### Adjusting pressure to obtain a given band gap for GaN (wurtzite)

I want to find the pressure at which GaN (wurtzite) has a band gap of 1.97 eV, within 0.02 eV. For this, I run PBEsol calculations in the unnamed plane-wave code. The protocol allows runs at -2, -1, 0, 1.8, 4.2, 9, 18, 30, 45 and 60 GPa and at no other settings.

My first calculation is at 0 GPa, with a result of 1.88 eV. Too low so far. Since a single point does not tell me the direction, I run at 18 GPa as well and obtain 2.40 eV. From a straight line through the last two results, I expect the target near 3.1 GPa. At 4.2 GPa, the nearest setting I can use, the result is 2.02 eV. A straight line through the last two runs reaches the target at about 2.4 GPa. The nearest available setting is 1.8 GPa, which gives 1.94 eV. The search ends without a match. Neighbouring settings 1.8 GPa and 4.2 GPa bracket the target of 1.97 eV, yet both results stay outside the tolerance. I record 1.8 GPa as the closest, with 1.94 eV, and note that linear interpolation puts the target at about 2.7 GPa.